Lattice parameter a of Cu2P2O7 (C2/m) versus pressure: search for a target value

Target: a lattice parameter a of 6.98 Å for Cu2P2O7 (C2/m), within 0.02 Å. The pressure is varied, and each run is calculated with PBEsol in VASP 6.6.1. Results can be obtained for 0, 3, 6 and 12 GPa, but not for intermediate or other settings.

A first run at 3 GPa gives 6.82 Å.

The current value is too low, and pressure usually shortens the lattice parameters. The search therefore moves to 0 GPa, which yields 6.97 Å.

With the target of 6.98 Å met within tolerance, no further run is needed. The search took two runs.